This search concerns 12 crystals that contain indium, of which one with an elastic constant C33 within 7.0 GPa of 233.6 GPa is to be found. Each candidate is evaluated separately in the unnamed code with PBEsol.

The formation energy of each candidate is known from earlier calculations and is listed below.

```
candidate            formation energy (eV/atom)
GaIn6P7 (R3m)                            -0.222
InSn (NiAs type)                          0.074
Ti4InSnC2 (P-6m2)                        -0.800
AlGa3InAs5 (R3m)                         -0.295
In6SbAs3P2 (P3m1)                        -0.146
Y3ScIn4B4N12 (P3m1)                      -0.465
In4GeSb2Se (I-42m)                       -0.116
AlGa2In2Sb5 (R3m)                        -0.078
In5As3P2 (R3m)                           -0.194
Ba2TaInO6 (P4/mmm)                       -2.708
Hf2InPt2Sb (I-42d)                       -0.910
AlGa2In2P5 (I-4m2)                       -0.344
```

In earlier results for crystals that contain indium, the formation energy and the elastic constant C33 mostly move in opposite directions: a higher formation energy goes with a lower elastic constant C33. This trend is used in selecting the next candidate.

The search begins with AlGa3InAs5, giving 133.3 GPa. Being below the target, the result points to a lower formation energy. For Hf2InPt2Sb (formation energy -0.910 eV/atom), the calculation gave 221.7 GPa. To bring the value up, the next pick had a lower formation energy. It was Ba2TaInO6, whose formation energy was -2.708 eV/atom, and the result was 235.1 GPa. This crystal reproduces 233.6 GPa within the tolerance and is therefore the one that was looked for.